## Candidate search by band gap across crystals that contain tellurium

To find which of 11 crystals that contain tellurium reaches a band gap of 1.6 eV (within 0.1 eV), candidates were run one by one with r2SCAN+D3(BJ) in VASP. Structures used here had been relaxed beforehand with LDA. Listed below is the mean atomic mass of each candidate, known in advance.

| candidate | mean atomic mass (u) |
|---|---|
| Hg4Te3Se (P-43m) | 158.02 |
| Cd4Te3Se (P-43m) | 113.93 |
| Mg6Te2SeS3 (P3m1) | 48.02 |
| Mg4Te3Se (P-43m) | 69.87 |
| Pb4Te3Se (P-43m) | 161.32 |
| Na2Zn3Te4 (P-43m) | 83.61 |
| Zn3TeC (Pmmm) | 67.15 |
| Zn4Te3Se (P-43m) | 90.41 |
| Hg6Te2SeS3 (P3m1) | 136.16 |
| BiSb3Te4S2 (Cm) | 114.88 |
| CeTe (CsCl type) | 133.86 |

Among crystals that contain tellurium, a higher mean atomic mass has mostly gone with a smaller band gap in earlier results, and the search uses this as a guide. The first candidate is CeTe, and its band gap comes out as 0.0 eV. The value is below target. A lower mean atomic mass should help, so Mg4Te3Se (mean atomic mass 69.87 u) was run next and gives 2.8 eV. On a linear estimate, the target corresponds to a mean atomic mass of about 97.29 u. Running Zn4Te3Se, the closest remaining candidate at 90.41 u, gives 1.7 eV. Target of 1.6 eV met. This crystal is the one the search was after.